Picking one of the crystals of three elements by its effective electron mass

We look for an effective electron mass of 0.804 mₑ, within 0.030 mₑ, among 12 crystals of three elements. Each candidate is calculated in turn with PBEsol in GPAW with local orbitals. Before these calculations, the structures had been relaxed with PBE. Here are the band gaps of all candidates, taken from earlier calculations.

```
candidate         band gap (eV)
HfCu4S4 (I-42m)             1.4
Zr2GeO6 (C222)              4.4
InBiF4 (P2_1)               3.0
WPb2O5 (C2/m)               3.0
NbPO5 (P4/nmm)              3.0
HfAg4S4 (I-42m)             1.0
Ga2CdTe4 (I-4)              1.0
Ga2CdSe4 (I-4)              1.3
ZrSi2C3 (P6_3mc)            0.6
TlBiF4 (P-42_1m)            3.6
AlIn3O6 (R3)                1.4
InTlTe2 (I4/mcm)            0.5
```

The choice is guided by a trend seen earlier for crystals of three elements. Those with a larger band gap mostly show a larger effective electron mass.

The search begins with TlBiF4, whose effective electron mass is 0.848 mₑ. That is above the target, so the next candidate has a smaller band gap: InBiF4, at 3.0 eV. It gives 0.822 mₑ. InBiF4 meets the target with 0.822 mₑ, after two runs.